Which of 9 crystals with the rock-salt structure has a minimum direct gap of 6.6 eV, within 0.2 eV? We calculate the minimum direct gap one candidate at a time with B3LYP in PySCF. The crystal structures used here had been relaxed beforehand with PBEsol. For every candidate, the mean atomic mass is known in advance. Here they are:

\begin{tabular}{lr}
\hline
candidate & mean atomic mass (u) \\
\hline
RbBr & 82.69 \\
SrS & 59.84 \\
BaS & 84.70 \\
PbSe & 143.09 \\
RbCl & 60.46 \\
BaSe & 108.15 \\
RbI & 106.18 \\
KCl & 37.27 \\
PbTe & 167.40 \\
\hline
\end{tabular}

Among crystals with the rock-salt structure, a higher mean atomic mass has mostly gone with a smaller minimum direct gap in earlier results. We use that to guide the choice.

The first candidate is RbBr, and its minimum direct gap comes out as 5.9 eV. Too low a value calls for a lower mean atomic mass. The candidate RbCl, with 60.46 u, is calculated next and gives 6.6 eV. With that, the crystal we were after is found, after two runs.